### Searching crystals of space group Fmmm for a wanted maximum zone-centre phonon frequency without LO shift

Question for this entry: which of the 11 crystals of space group Fmmm reaches a maximum zone-centre phonon frequency without LO shift of 257.5 cm⁻¹ (within 9.0 cm⁻¹)? Each candidate gets its own PET-OMat-S calculation in UPET.

I collected the volume per atom of the candidates from earlier calculations:

```
candidate  volume per atom (Å³)
Fe4Ni                    11.415
Mn2Fe3Pd7                14.555
InTlAsI                  33.468
Fe3Co2                   11.435
InTlAsBr                 30.880
InTlAsCl                 29.604
CaPI                     30.836
Co7Rh                    11.385
NbW4                     16.528
Fe2Pd                    13.219
W2MoSi6                  13.645
```

For crystals of space group Fmmm, earlier results suggest that when the volume per atom is larger, the maximum zone-centre phonon frequency without LO shift is mostly lower. That guides my next pick. Starting with NbW4, I get a maximum zone-centre phonon frequency without LO shift of 221.5 cm⁻¹. That is too low, so next is a crystal with a smaller volume per atom: Fe2Pd, at 13.219 Å³. It gives 259.7 cm⁻¹. This is within tolerance, so the search ends here after two runs.